## Which of the films with (010) faces has the wanted net spin moment per atom

The target is a net spin moment per atom of 0.255 μB, within 0.030 μB. There are 10 films with (010) faces to choose from. Each is calculated in turn with PBEsol in VASP 6.6.1. For each candidate, earlier calculations provide the density of states near the Fermi level. These values are given in the table.

| candidate | crystal structure | film | DOS within 0.2 eV of the Fermi level (states/eV per atom) |
|---|---|---|---|
| Co3B(010) | Pnma | 9.8 Å | 1.17 |
| CuWO4(010) | P2/c | 5.5 Å | 0.25 |
| Al5FeCu4(010) | C2/m | 4.0 Å | 0.58 |
| FeNiB2(010) | P2_1/m | 6.0 Å | 0.61 |
| FeCoB(010) | Ima2 | 5.0 Å | 0.91 |
| FeTe2(010) | Pnnm | 6.2 Å | 1.26 |
| CoCu5Pt(010) | Cm | 6.5 Å | 0.75 |
| NiCuRu(010) | Imm2 | 3.6 Å | 1.38 |
| Zr2Ti2CrN5(010) | Immm | 6.5 Å | 0.40 |
| Nb2VWO8(010) | Cmm2 | 10.2 Å | 0.42 |

We choose candidates using a trend in earlier results for films with (010) faces. In these, the net spin moment per atom is mostly larger when the density of states near the Fermi level is higher.

1. Al5FeCu4(010) is the first candidate. It gives 0.145 μB.
2. The result is below the target. The next choice is CoCu5Pt(010), with a higher density of states near the Fermi level of 0.75 states/eV per atom. It gives 0.244 μB.

This crystal is the one we looked for. The search ends here.